Using GPAW with PBEsol, band gap is calculated candidate by candidate to find which of 14 crystals that contain oxygen reaches 1.14 eV within 0.10 eV. Earlier calculations give the formation energy of each candidate, as listed below.

| candidate | formation energy (eV/atom) |
|---|---|
| SrZrTiPbO6 (Pmm2) | −2.8651 |
| GeC2O6 (C222) | −0.9774 |
| Y4Hf3SnO14 (R-3m) | −3.3685 |
| CdCoSn2O6 (R3) | −1.3466 |
| Sr2RuBiO6 (C2/m) | −1.8745 |
| Cu8SeSO2 (F-43m) | −0.1290 |
| RuSnPb2O6 (I4/m) | −1.1897 |
| Mg2ZrSnO6 (I4/m) | −2.3549 |
| In2O3 (Pbcn) | −1.6198 |
| Na2MgGeO4 (Pmm2) | −1.8680 |
| LuYAl2O6 (P4/mmm) | −3.2062 |
| BaNaRePbO6 (F-43m) | −1.9017 |
| NaYSn2O6 (P4/mmm) | −2.0867 |
| SrMgSO (R3m) | −2.0636 |

Within crystals that contain oxygen, previous results link a higher formation energy mostly to a smaller band gap. The next candidate is chosen with this in mind. We begin with Y4Hf3SnO14, obtaining 3.31 eV. Since the value is too high, BaNaRePbO6 is tried next, having a higher formation energy of −1.9017 eV/atom. It yields 1.92 eV. Following a straight line through the last two results points to a formation energy of roughly −1.0786 eV/atom. The nearest candidate, GeC2O6 with −0.9774 eV/atom, gives 4.05 eV. The result for GeC2O6 moved away from the target, against the rule of thumb, so formation energy is not the only factor. The search continues. Next is Cu8SeSO2, whose formation energy of −0.1290 eV/atom is higher. Its result is 1.20 eV. Matching the target of 1.14 eV, this crystal is the one sought, found after four runs.